How the pressure can be chosen to give LuPO4 (I4_1/amd) a required density

In this example we ask at which pressure the density of LuPO4 (I4_1/amd) reaches 6.723 g/cm³, within 0.020 g/cm³. We answer the question with calculations using PBE in GPAW. In the present case, a calculation can be run at 0, 3, 6 and 12 GPa only.

At 0 GPa, the calculated value is 6.266 g/cm³. The value so far is too low. We know that pressure raises the density, so the next setting to try is 6 GPa. It gives 6.518 g/cm³. Assuming a straight line through the two most recent points, we expect the target at about 10.9 GPa. The run at 12 GPa, the nearest available setting, gives 6.732 g/cm³. The result meets the target of 6.723 g/cm³ within the tolerance, and no further runs are needed.

To close this part, the runs are shown once more in a single table, in the order in which they were done.

| pressure (GPa) | density (g/cm³) |
|---|---|
| 0 | 6.266 |
| 6 | 6.518 |
| 12 | 6.732 |